At what strain along [010] under uniaxial stress does the band gap of WMoO6 (Pm) reach 1.179 eV, within 0.030 eV? Calculations with rVV10 in VASP were used to find out. Calculations are available only at the following settings: -2.4, -1.2, 0, +1.2 and +2.4 %.

A first calculation at 0 % yields 1.373 eV.

The result lies above the target. To learn which way to move, a second run was made at +2.4 %, and it gives 1.128 eV.

Since the runs at 0 % and +2.4 % bracket the target, we tried +1.2 %, which lies between them, and obtained 1.253 eV.

No setting reaches the target within the tolerance. The target of 1.179 eV lies between the results for +1.2 % and +2.4 %, which are neighbours, but neither is close enough. The nearer one is +2.4 %, with 1.128 eV. A straight line between the two results would hit the target at about +1.9 %.